This search asks at which pressure ZrTiO4 (P-4m2) reaches a lattice parameter c of 5.1897 Å, within 0.0080 Å. UPET with PET-OMat-S supplies the values. Only the settings 0, 2.5, 5 and 10 GPa are available for a run, and the search stays within them.

At 0 GPa, the first calculation yields 5.2760 Å.

So far the value is too high. We know that pressure usually shortens the lattice parameters. This points to 5 GPa as the next setting, and it yields 5.1856 Å.

This lies within the tolerance, so the search stops after two runs.